Calculations with rVV10 in the unnamed code are used to find the biaxial strain in the (11-20) plane that gives MoTe2 (P6_3/mmc) a volume per atom of 27.274 Å³, with a tolerance of 0.050 Å³. Runs are available at -0.75, 0, +0.75 and +1.5 % and at no intermediate or further settings.

At 0 %, the first calculation gives 26.592 Å³.
The result so far is too low. Since stretching a crystal usually gives it more volume, the next run used +1.5 %, which gave 27.240 Å³.
Since this is close enough to 27.274 Å³, the search is complete.